## Screening crystals of four elements for a chosen effective hole mass

We search 10 crystals of four elements for an effective hole mass of 0.54 mₑ, within 0.07 mₑ, calculating one candidate after another with r2SCAN in VASP 6.6.1. For each candidate, the band gap is already known from earlier calculations, as listed here.

```
candidate              band gap (eV)
Mg3CdTeS3 (P3m1)                1.48
LuCuSeS (I4_1md)                1.27
TiSi2GeO8 (Imm2)                2.27
HfSn3Se4S4 (R3m)                0.54
Pb4TeSeS2 (I-4m2)               0.43
ZnCdHg2Te4 (I-42m)              0.37
AlGaIn6Te8 (Amm2)               0.42
La2Ag2Si3O10 (I4/mmm)           1.35
ScInAg2S4 (I-4)                 1.92
AlB3As2N2 (Cm)                  0.37
```

In earlier results for crystals of four elements, the effective hole mass was mostly larger where the band gap was larger. This tells us which candidate to try next. We start with AlGaIn6Te8: 0.36 mₑ. Below the target, so a larger band gap is next: HfSn3Se4S4 with 0.54 eV. Result: 0.52 mₑ. The search stops with this crystal, since it is the one we were looking for.